## Screening crystals of 5 elements for a target band gap

I search 12 crystals of 5 elements for a band gap of 1.440 eV, within 0.080 eV. Each candidate gets its own optB88-vdW calculation in VASP. The geometries are those relaxed with PBE, a separate step with another method.

Each candidate's mean atomic mass, already known beforehand, is in the table below.

| candidate | mean atomic mass (u) |
|---|---|
| Y2Sc2AlInN6 (C2) | 41.13 |
| Ba4ZrHfSn2O12 (I4/mmm) | 62.42 |
| Y2Sc2AlIn3N8 (P2) | 46.95 |
| Pb4TeSeSO (P2/m) | 135.43 |
| GePb3Te2SeS (Pmm2) | 132.56 |
| Y2ScAl2In3N8 (Cmm2) | 45.83 |
| Ge2Pb2Te2SeS (Pmm2) | 115.74 |
| Na12CuAgAu2O8 (Amm2) | 40.38 |
| NaLiSi2Ge2N6 (Cm) | 26.28 |
| Ge3PbTe2SeS (Pmm2) | 98.92 |
| TiAlRuBiO6 (R3) | 48.09 |
| Ni2PdRuSi2Ge2 (Pm) | 65.79 |

The choice follows a trend from earlier results for crystals of 5 elements: a higher mean atomic mass mostly comes with a smaller band gap. Y2Sc2AlIn3N8 goes first, at 1.115 eV. Since the result lies below the target, I pick Na12CuAgAu2O8, whose mean atomic mass is lower at 40.38 u. It gives 1.489 eV. This lies within the tolerance, so the search ends with this crystal after two runs.